Which of 8 crystals of four elements has an effective electron mass of 1.167 mₑ, within 0.030 mₑ? We calculate the effective electron mass for one candidate at a time with r2SCAN+D3(BJ) in GPAW. All structures had been relaxed beforehand with PBE+D3(BJ).

The following table gives the band gap of the candidates, taken from earlier calculations.

```
candidate            band gap (eV)
Rb2CaH2Cl2 (P4/mmm)           4.20
Na2CaH2Cl2 (P4/mmm)           3.17
Cs2CaH2Cl2 (P4/mmm)           4.26
AlGa4In3Te8 (P3m1)            0.52
AlInPCl (R3m)                 0.74
CuAuO4F2 (C2)                 0.61
K2CaH2Cl2 (P4/mmm)            4.00
Si3Ge3As2P4 (Cm)              0.59
```

For crystals of four elements, earlier results link a larger band gap to a larger effective electron mass in most cases. The choice of candidates follows this rule.

We start with Na2CaH2Cl2 and obtain an effective electron mass of 0.631 mₑ. Since the value is below the target, the next choice is Cs2CaH2Cl2, whose band gap is larger at 4.26 eV. The result is 1.153 mₑ. With this result the target of 1.167 mₑ is met, and the search among the crystals is complete.